**Screening crystals that contain vanadium for a target longitudinal speed of sound**

Task: find which of 11 crystals that contain vanadium has a longitudinal speed of sound of 6.220 km/s, within 0.200 km/s. Longitudinal speed of sound calculated one candidate at a time with PBEsol in VASP. Earlier calculations give the following volume per atom for the candidates.

```
candidate     structure  volume per atom (Å³)
Ti3VC4            Pm-3m                 9.582
VOsSb      half-Heusler                18.154
Ta2VN3              P-6                10.520
Zr3VC4            Pm-3m                11.831
Hf3VC4            Pm-3m                11.436
VAlCo2          Heusler                11.476
Ti5VC6             C2/m                 9.681
ZrV3              Fm-3m                14.989
Mg4VN4            P-43m                12.110
TaV2N3              R32                 9.210
Sr3VO4            Pm-3m                15.150
```

The choice of candidates relies on earlier results for crystals that contain vanadium, in which a larger volume per atom has mostly come with a lower longitudinal speed of sound. Start with VOsSb: 4.918 km/s. To bring the result up, Sr3VO4 is calculated next, with a smaller volume per atom of 15.150 Å³. It gives 6.154 km/s. That meets the target of 6.220 km/s, so this crystal is the one looked for. Stopped after two runs.